The question addressed here is at which biaxial strain in the (0001) plane the band gap of YAl2InO6 (R32) comes to 2.197 eV within 0.007 eV. Calculations with LDA in CP2K 2026.2 provide the answer. The geometries used here come from an earlier relaxation with PBE. Runs can be carried out at -3, -2, -1 and 0 %, and at no other setting.

At -2 %, the initial run gives 2.214 eV. As the value exceeds the target and the direction of change is not yet known, a further run at 0 % is made. It yields 2.087 eV. Since the results at -2 % and 0 % bracket the target, -1 % is chosen next. The run gives 2.196 eV. The target of 2.197 eV is thereby met within the tolerance, and the search ends after three runs. Between the calculated points, the exact target of 2.197 eV corresponds to roughly -1.06 %.

The table below collects the runs described above in chronological order.

```
strain (%)  band gap (eV)
-2                  2.214
0                   2.087
-1                  2.196
```